### Dependence of the volume per atom of InSe (P-6m2) on share of In replaced by Ga

Calculations with SevenNet-l3i5+D3(BJ), carried out in SevenNet 0.13.0, are used to find the share of In replaced by Ga that brings the volume per atom of InSe (P-6m2) to 29.787 Å³, within 0.300 Å³. Of all possible settings, only 0, 12.5, 50, 87.5 and 100 % are covered by calculations.

At 50 %, the starting point, the result is 27.059 Å³. Too low, and with only one point the trend is unknown. A run at 87.5 % gives 25.130 Å³. The last step went the wrong way, so the next run is on the other side, at 0 %. It gives 29.773 Å³. Here the result is close enough to 29.787 Å³ to fall within the tolerance, which ends the search.